For TaWSe3S (P3m1), the question is which biaxial strain in the (11-20) plane brings the mean nearest-neighbour distance to 2.5263 Å, within 0.0020 Å. Runs with rev-vdW-DF2 in CP2K 2026.2 settle it. Calculations are available only at the following settings: -3.6, -2.4, -1.2 and 0 %.

Starting at 0 %, we find 2.5385 Å. The value so far is too high. Since stretching a crystal usually moves its atoms apart, the next setting lies on the side that corrects this, and it is -1.2 %. It gives 2.5272 Å. This is close enough to the target, and no further run is needed.